## Finding the biaxial strain in the (010) plane that sets the minimum direct gap of Al2GaP3 (C222)

At which biaxial strain in the (010) plane does the minimum direct gap of Al2GaP3 (C222) reach 2.834 eV, within 0.010 eV? We answer this with PBE0@PBE calculations in GPAW. All crystal structures had been relaxed with PBEsol before these calculations. Calculations exist for -3, -2, -1 and 0 % and for no other settings.

We start at 0 %. The result is 2.918 eV. The first run used an end setting and gave a value that was too high. Only settings on one side remain. The next is -1 %, which gives 2.831 eV. The value is close enough. The search ends after two runs. An interpolation between runs puts exactly 2.834 eV at about -0.97 %.